At which share of Te replaced by S does the lattice parameter a of ZnTe (zinc blende) come to 5.718 Å, within 0.040 Å? This question is answered here with PET-MAD-S 1.6+D3(BJ) calculations in UPET. Only the settings 0, 25, 50, 75 and 100 % were available for the runs.

I started with a run at 25 %, which gives 5.894 Å. The result is above the target, but with only one run it is not clear in which direction to change the setting, so I ran a second calculation at 50 %, giving 5.722 Å. That is within the tolerance, so this run concluded the search.